**A target defect formation energy among point defects in crystals that contain nitrogen**

The task is to find a crystal with a defect formation energy of 4.58 eV, within 0.30 eV, among 13 point defects in crystals that contain nitrogen. Each candidate is calculated separately with PBE in the unnamed code. The table below lists the outward shift of the neighbours of each candidate, as known from earlier calculations.

<table>
<tr><th>candidate</th><th>crystal structure</th><th>defect</th><th>mean outward shift of neighbours (Å)</th></tr>
<tr><td>ZnAl6SiN8</td><td>Pm</td><td>Al vacancy (site 1 of 4), cell of 31 atoms</td><td>0.220</td></tr>
<tr><td>Al2InN3</td><td>Cmc2_1</td><td>Al-on-In antisite, cell of 48 atoms</td><td>-0.212</td></tr>
<tr><td>ScAl3Ga2N6</td><td>C2/m</td><td>Ga vacancy, cell of 35 atoms</td><td>0.109</td></tr>
<tr><td>Zr6HfC2N5</td><td>Cm</td><td>N vacancy (site 5 of 5), cell of 27 atoms</td><td>0.065</td></tr>
<tr><td>Ta2NbN3</td><td>P-6</td><td>Ta vacancy (3-fold site), cell of 35 atoms</td><td>0.041</td></tr>
<tr><td>ScInN2</td><td>P4/mmm</td><td>Sc vacancy, cell of 31 atoms</td><td>0.155</td></tr>
<tr><td>ZrHfCrN3</td><td>P3m1</td><td>N vacancy (next to 3 Cr and 3 Hf), cell of 35 atoms</td><td>0.027</td></tr>
<tr><td>HfNbCN</td><td>R3m</td><td>Hf vacancy, cell of 27 atoms</td><td>0.068</td></tr>
<tr><td>AlN</td><td>wurtzite</td><td>N vacancy, cell of 35 atoms</td><td>-0.024</td></tr>
<tr><td>HfWCN</td><td>P3m1</td><td>C-on-N antisite, cell of 36 atoms</td><td>-0.005</td></tr>
<tr><td>Sc3Al2GaN6</td><td>R3</td><td>N vacancy (site 2 of 4), cell of 23 atoms</td><td>-0.050</td></tr>
<tr><td>ZrTi2N3</td><td>I4/mmm</td><td>Ti-on-Zr antisite, cell of 30 atoms</td><td>-0.056</td></tr>
<tr><td>Hf5GeN8</td><td>I-4</td><td>N vacancy (next to 1 Ge and 2 Hf), cell of 27 atoms</td><td>-0.088</td></tr>
</table>

In earlier results for point defects in crystals that contain nitrogen, the outward shift of the neighbours and the defect formation energy mostly rise together, so a larger outward shift of the neighbours points to a higher defect formation energy. This rule informs the choice.

A first calculation for the Hf vacancy in HfNbCN gives a defect formation energy of 3.82 eV. The next candidate, the Ga vacancy in ScAl3Ga2N6, has a larger outward shift of the neighbours of 0.109 Å, since the last result was too low. It gives 4.42 eV. The result falls within the tolerance around the target. This crystal is therefore the one looked for, found after two runs.